# Finding the strain along [0001] under uniaxial stress that gives Zn8SeS7 (P3m1) a target minimum direct gap

Runs with PBE0@PBE in GPAW 26.7.0 are used to find the strain along [0001] under uniaxial stress at which the minimum direct gap of Zn8SeS7 (P3m1) equals 3.656 eV within 0.010 eV. The structures used here had first been relaxed with LDA. Calculations are available only at the following settings: 0, +1, +2 and +3 %.

The search begins at +3 %, with a result of 3.387 eV. The opening run took the outermost setting and fell short of the target. This leaves a single direction open. Moving to +1 % gives 3.578 eV. A straight line through the last two runs reaches the target at about +0.2 %. The nearest available setting is 0 %, which gives 3.662 eV. Here the result meets the tolerance, and the search ends.